Determination of the biaxial strain in the (110) plane that yields a target density in CdNi2O4 (spinel)

For CdNi2O4 (spinel), the biaxial strain in the (110) plane is sought that yields a density of 6.55 g/cm³, with a tolerance of 0.01 g/cm³. Answers are obtained from PBEsol calculations carried out with VASP 6.6.1. Runs could be performed exclusively at -1.5, -0.75, 0, +0.75 and +1.5 %, and no intermediate settings were considered.

The search starts at 0 % and returns 6.47 g/cm³. The value obtained so far is too low. Since stretching a crystal usually lowers its density, the next run used -1.5 %, which gave 6.55 g/cm³. With this result inside the tolerance, the search is complete after two runs in total.